Our goal here: a volume per atom of 25.0 Å³ for Zn2PI (P3m1), within 0.1 Å³, by choosing the right share of I replaced by Br. All runs are done with r2SCAN in GPAW. Runs can only be done at the following settings: 0, 33.3, 66.7 and 100 %.

Our starting point is 33.3 %, with a result of 25.5 Å³. Since the value is too high and one run gives no direction, we try 0 % next, which gives 26.1 Å³. Fitting a straight line to the last two points gives about 61 %. The closest setting we can use is 66.7 %, with a result of 24.8 Å³. No available setting hits the target. The settings 33.3 % and 66.7 % are neighbours, and 25.0 Å³ falls between their results without either coming close enough. The best we have is 66.7 %, which gives 24.8 Å³. Interpolating linearly between them, the target would be reached at about 57 %.